In this example we had 11 crystals that contain antimony and wanted to find one with a minimum direct gap of 3.36 eV, within 0.07 eV. We calculated the minimum direct gap with LAK in VASP, one candidate at a time. Before these calculations, the crystal structures had been relaxed with r2SCAN. Before starting, we collected the known mean atomic mass of each candidate in a table.

```
candidate,structure,mean atomic mass (u)
RuSb2,Pnnm,114.9
Li2NbSbO6,P4/m,32.5
Al4GaSb5,I-4,78.6
AlIn4Sb5,R3m,109.5
GaSb,wurtzite,95.7
Cs2AgSbBr6,Fm-3m,97.5
Ga3Sb2As,Imm2,87.9
Ca6Sb3Br2Cl,P31m,66.8
AlIn2Sb3,P3m1,103.7
Al5SbAs2P2,Imm2,46.8
AlGa3InSb5,R3m,96.0
```

We used a trend seen in earlier results for crystals that contain antimony: those with a higher mean atomic mass mostly had a smaller minimum direct gap. This guided which candidate we picked.

The first candidate was AlIn2Sb3, and its minimum direct gap came out as 0.77 eV.

Since the value was too low, the next candidate needed a lower mean atomic mass. We took Li2NbSbO6 (32.5 u), which gave 3.33 eV.

That was close enough, and we had found the crystal we were after.